## Picking a crystal from crystals that contain titanium by its formation energy

One of 16 crystals that contain titanium is wanted with a formation energy of −0.64 eV/atom, within 0.06 eV/atom. Candidates are calculated one at a time with PET-OMat-S, using UPET.

Each candidate's mean nearest-neighbour distance has been calculated before, and those values are collected below.

```
candidate,mean nearest-neighbour distance (Å)
HfTi2AlN (Cmcm),2.265
TiAlW4 (Cmmm),2.720
Ti4CN3 (C2/m),2.126
CaTiGa4 (P6/mmm),2.696
TiTa2N3 (P-6),2.078
ZrHfTi2N4 (Cmmm),2.205
TiNbN2 (I4_1/amd),2.130
TiCd (P4/nmm),2.879
TiPd6Si3Ge3 (P-6m2),2.530
Ti3CoPd2Ge3 (Amm2),2.488
TiSi7C8 (P3m1),1.904
TiMoSi2 (Pmn2_1),2.489
Ti3Ni (Cu3Au type),2.791
TiNbAl2 (R-3m),2.873
TiTaAl3Co3 (P-4m2),2.626
Ti2InCN2 (Cm),2.139
```

For crystals that contain titanium, previous calculations show that those with a larger mean nearest-neighbour distance usually also have a higher formation energy, and the search makes use of this trend. The search starts with TiMoSi2, which gives −0.53 eV/atom. The value lies above the target. A smaller mean nearest-neighbour distance is needed, and HfTi2AlN, with 2.265 Å, gives −1.02 eV/atom. Following a straight line through the last two points leads to a mean nearest-neighbour distance of about 2.439 Å. The best match left is Ti3CoPd2Ge3, with 2.488 Å, and the calculation returns −0.64 eV/atom. That falls inside the tolerance, so this is the crystal the search set out to find.